This record follows a search through 11 tungsten-doped crystals that contain nitrogen for a change in volume per atom of -0.561 %, within 0.040 %. Each candidate is calculated in turn with PET-OMAD-S, using UPET 0.3.1. Earlier calculations provide the distance to the site's neighbours for all candidates. They are collected here.

```
candidate  crystal structure                     defect  mean distance to neighbours (Å)
TiNbCN                P4/mmm  W-doped, cell of 32 atoms                            2.154
ZrHfTiN3                P3m1  W-doped, cell of 24 atoms                            2.207
TaNbCN                  Pmm2  W-doped, cell of 32 atoms                            2.192
Ta4Nb4CN3               P3m1  W-doped, cell of 48 atoms                            2.143
Zr3NbC2N2               R-3m  W-doped, cell of 32 atoms                            2.226
VRuCN                   P3m1  W-doped, cell of 32 atoms                            2.066
Hf2InN              P6_3/mmc  W-doped, cell of 32 atoms                            2.218
NbMoN2                 P-6m2  W-doped, cell of 32 atoms                            2.161
Nb8N5                   Cmmm  W-doped, cell of 26 atoms                            2.126
Ti4CN                   Cmmm  W-doped, cell of 24 atoms                            2.087
HfTa2NbN4              P-6m2  W-doped, cell of 32 atoms                            2.189
```

Earlier results for tungsten-doped crystals that contain nitrogen show that those with a larger distance to the site's neighbours mostly have a smaller change in volume per atom. This guides the choice of the next candidate.

1. For the first candidate, W-doped Ta4Nb4CN3, the change in volume per atom comes out as -0.292 %.
2. The result lies above the target, so the search moves to a larger distance to the site's neighbours. W-doped NbMoN2, at 2.161 Å, gives -0.342 %.
3. The value is too high, which points to a larger distance to the site's neighbours. The next choice, W-doped TaNbCN at 2.192 Å, yields -0.522 %.

This crystal meets the target of -0.561 %, and the search stops after three runs.